Which strain along [1-100] under uniaxial stress gives Ti2AlCuO6 (R3) a mean nearest-neighbour distance of 1.8918 Å, to within 0.0007 Å? MACE-MPA-0+D3(BJ) runs in MACE settle this. Only the settings -3, -2, -1 and 0 % are available for runs.

At 0 % the first run gives 1.9059 Å. −1 % is chosen next, because the value is too high and stretching a crystal usually moves its atoms apart. It gives 1.9012 Å.

A straight line through the last two runs reaches the target at about −3.0 %. The nearest available setting is −3 %, which gives 1.8913 Å. The result is close enough to 1.8918 Å, and the search is complete after three runs.